Which of the crystals of space group R-3m that contain molybdenum has the wanted transverse speed of sound?

The task is to find, among 10 crystals of space group R-3m that contain molybdenum, a crystal whose transverse speed of sound is 1.6 km/s, to within 0.1 km/s. Each candidate is calculated in turn with SevenNet-0 in SevenNet 0.13.0.

For each candidate, the mean nearest-neighbour distance is known from earlier calculations:

| candidate | mean nearest-neighbour distance (Å) |
|---|---|
| Ta3Mo2 | 2.765 |
| Nb2Fe3Mo | 2.593 |
| CrMoC2 | 2.114 |
| Nb2V3Mo | 2.684 |
| MoB3 | 1.885 |
| Nb2Mn3Mo | 2.621 |
| Nb2Co3Mo | 2.588 |
| Ti3Mo2 | 2.712 |
| TiMoN2 | 2.095 |
| CrMoN2 | 2.075 |

Since earlier results for crystals of space group R-3m that contain molybdenum show that a larger mean nearest-neighbour distance mostly goes with a lower transverse speed of sound, we can use the mean nearest-neighbour distance to guide the choice.

1. Our first choice is Nb2Fe3Mo, and its transverse speed of sound turns out to be 2.6 km/s.
2. This is above the target. A larger mean nearest-neighbour distance should help. Ti3Mo2 has a mean nearest-neighbour distance of 2.712 Å, and its result is 2.1 km/s.
3. This is too high, so a crystal with a larger mean nearest-neighbour distance comes next: Ta3Mo2, with 2.765 Å. It gives 1.6 km/s.

This matches the target within the tolerance, so this crystal is the one we were looking for.